Target: a strain normal to the plane of -2.37 % for Ti3PtSi4 (Pm), within 0.20 %. I vary the biaxial strain in the (001) plane and calculate with PBEsol, using GPAW. The available settings are -1.6, -0.8, +0.8 and +1.6 %, and nothing in between.

The first run, at -1.6 %, gives 2.39 %. The value so far is too high. Since a crystal that is stretched in a plane usually gets thinner across it, I moved to -0.8 %, which gave 1.17 %. From a straight line through the last two runs: about +1.52 %. Next run at +1.6 %, the closest I can use. Result: -2.25 %. That meets the target of -2.37 %, and I end the search.

The runs described above, in the order they were made:

\begin{tabular}{lr}
\hline
strain (\%) & normal strain (\%) \\
\hline
-1.6 & 2.39 \\
-0.8 & 1.17 \\
1.6 & -2.25 \\
\hline
\end{tabular}